Searching among crystals of space group R3m for a given mean nearest-neighbour distance

Among 14 crystals of space group R3m, which one has a mean nearest-neighbour distance equal to 2.27 Å, to within 0.03 Å? We answer this by calculating the mean nearest-neighbour distance of candidates in turn, using PBE in Quantum ESPRESSO. We start from the following table, which gives the known mean atomic mass of each candidate.

| candidate | mean atomic mass (u) |
|---|---|
| MgAlInO4 | 32.9 |
| Mg2Hg3SeS4 | 85.8 |
| Ge4Te3Se | 94.0 |
| SiSn3 | 96.1 |
| TaSiGeC | 73.4 |
| ZnCd3TeSe3 | 95.9 |
| NaBiSeS | 85.8 |
| CrWMoC2 | 71.2 |
| Ta4B3 | 108.0 |
| ZnHg4Se5 | 126.3 |
| Al2PN | 24.7 |
| Hf2NbMoC4 | 74.2 |
| MgAl2O4 | 20.3 |
| CoPdSO | 53.4 |

Previous results for crystals of space group R3m suggest that a higher mean atomic mass generally accompanies a larger mean nearest-neighbour distance. The choice of candidate is guided by this.

1. Take Mg2Hg3SeS4 first. Its calculated mean nearest-neighbour distance is 2.53 Å.
2. The result is above the target. The next candidate should have a lower mean atomic mass, and CoPdSO, at 53.4 u, gives 2.05 Å.
3. Drawing a straight line through the two most recent results, we expect the target near a mean atomic mass of 68.3 u. The closest remaining candidate is CrWMoC2, at 71.2 u, which yields 2.06 Å.
4. Too low, so a higher mean atomic mass is wanted. We take Hf2NbMoC4 (74.2 u), which yields 2.25 Å.

This is the crystal we were looking for, so the search ends here.